# Target maximum zone-centre vibration frequency of Ga2TeS (single layer): scan over share of Te replaced by Se

Calculations with MACE-MPA-0 in MACE were run for Ga2TeS (single layer) to find the share of Te replaced by Se giving a maximum zone-centre vibration frequency of 297.6 cm⁻¹, within 2.0 cm⁻¹. Runs were limited to 0, 33.3, 66.7 and 100 %, and the answer was sought among these settings only.

Starting at 33.3 %, the calculation returned 284.6 cm⁻¹. This came out too low, but one run alone did not show the direction, so a second run followed at 0 %, giving 274.4 cm⁻¹. Drawing a straight line through the last two results gave about 76 % for the target. The run at 66.7 %, the nearest possible setting, gave 292.9 cm⁻¹. The last step went the right way but not far enough, so the next run was made further on, at 100 %. It gave 300.4 cm⁻¹. No setting met the requirement. The neighbouring settings 66.7 % and 100 % gave results on either side of 297.6 cm⁻¹, and both were outside the tolerance. 100 % came closest, at 300.4 cm⁻¹, and linear interpolation placed the target at roughly 88 %.